CdS (zinc blende): finding the strain along [111] under uniaxial stress that gives the wanted mean nearest-neighbour distance

At what strain along [111] under uniaxial stress does the mean nearest-neighbour distance of CdS (zinc blende) reach 2.546 Å, within 0.001 Å? We answer this with PBE+D4 calculations in CP2K. Only a fixed set of settings can be run: 0, +1.2, +2.4 and +3.6 %.

We start at 0 %. The result is 2.539 Å. With the value too low, we look to what we know: stretching a crystal usually moves its atoms apart. This points to +1.2 %, which gives 2.542 Å.

A straight line through the last two runs reaches the target at about +2.8 %. The nearest available setting is +2.4 %. It gives 2.546 Å. That falls within the tolerance. We are done after three runs.

Here are all the runs from above, in the order in which they were done.

| strain (%) | mean nearest-neighbour distance (Å) |
|---|---|
| 0 | 2.539 |
| 1.2 | 2.542 |
| 2.4 | 2.546 |